# Tuning the density of Ga3SbAs2 (Cm) by strain along [001] under uniaxial stress

The aim is to find the strain along [001] under uniaxial stress at which the density of Ga3SbAs2 (Cm) reaches 5.169 g/cm³, within 0.004 g/cm³. This is determined from PBE calculations in GPAW. Results can be obtained for -1.6, -0.8, 0, +0.8 and +1.6 %, and for no setting in between or beyond.

At 0 %, the first calculation gives 5.127 g/cm³.
The next run uses -1.6 % and gives 5.170 g/cm³. It was chosen because the value so far is too low and stretching a crystal usually lowers its density.
This is within the tolerance, and the search ends here.